Which biaxial strain in the (001) plane gives NbCoCu (Imma) a strain normal to the plane of 0.83 %, to within 0.20 %? We find out by calculating with PBEsol in the unnamed plane-wave code. The runs are limited to -1.6, -0.8, +0.8 and +1.6 %, and nothing in between.

The first run, at +1.6 %, gives −1.66 %. Right now we are too low. Here the physics helps: a crystal that is stretched in a plane usually gets thinner across it. That points us to +0.8 %, which gives −0.83 %.

We take a linear estimate through the last two runs: about −0.80 %. The nearest available setting, −0.8 %, gives 0.84 %. We are within the tolerance now, so we can stop. In total it takes three runs.